In this part I wanted to find out which of 14 crystals that contain rhodium has an entropy at 298 K of 37.8 J/(K·mol of atoms), within 0.7 J/(K·mol of atoms). I calculated the entropy at 298 K for one candidate at a time with PBEsol in VASP 6.6.1. I started from the known mean atomic mass of the candidates, listed below.

| candidate | structure | mean atomic mass (u) |
|---|---|---|
| TiRh3 | Cu3Au type | 89.1 |
| VRh3 | Cu3Au type | 89.9 |
| Rh2O3 | R-3c | 50.8 |
| CaRh2Si2 | I4/mmm | 60.4 |
| LiRhO2 | R-3m | 35.5 |
| NiRh3 | P-6m2 | 91.9 |
| CuRhO2 | R-3m | 49.6 |
| ZrRh3 | Cu3Au type | 100.0 |
| HfRh3 | Cu3Au type | 121.8 |
| PdRh | P4/mmm | 104.7 |
| RhS2 | Pa-3 | 55.7 |
| CaRh2Ge2 | I4/mmm | 78.2 |
| InCu3Rh2O6 | C2/m | 50.6 |
| Pt3Rh | Cu3Au type | 172.0 |

I chose the next candidate based on earlier results for crystals that contain rhodium, where a higher mean atomic mass usually comes with a higher entropy at 298 K.

1. The search started with LiRhO2, whose entropy at 298 K turned out to be 17.3 J/(K·mol of atoms).
2. This was too low, so I chose a crystal with a higher mean atomic mass next: HfRh3, whose mean atomic mass is 121.8 u. It gave 34.0 J/(K·mol of atoms).
3. Because the result was too low, I looked for a higher mean atomic mass and chose Pt3Rh at 172.0 u. I got 38.0 J/(K·mol of atoms).

That meets the target of 37.8 J/(K·mol of atoms) within the tolerance, so this is the crystal I wanted, found after three runs.